For BP (zinc blende), the goal is a band gap of 0.822 eV, with a tolerance of 0.030 eV. The setting to vary is the biaxial strain in the (111) plane, and each run is a WC calculation in FLEUR. These calculations start from structures that had already been relaxed with PBEsol. The available runs cover -4.5, -3, -1.5 and 0 % and nothing in between.

We start at 0 % and obtain 1.147 eV. The search began at one boundary of the settings, where the value proved too high. Moving to the only side left, it tries -1.5 % and finds 1.028 eV. Treating the change between the last two runs as linear, we expect the target near -4.1 %. The run at -4.5 %, the nearest available, gives 0.561 eV. The last two results, joined by a straight line, suggest about -2.8 %. At -3 %, the nearest setting on offer, the value is 0.838 eV. This lies close enough to the target to end the search.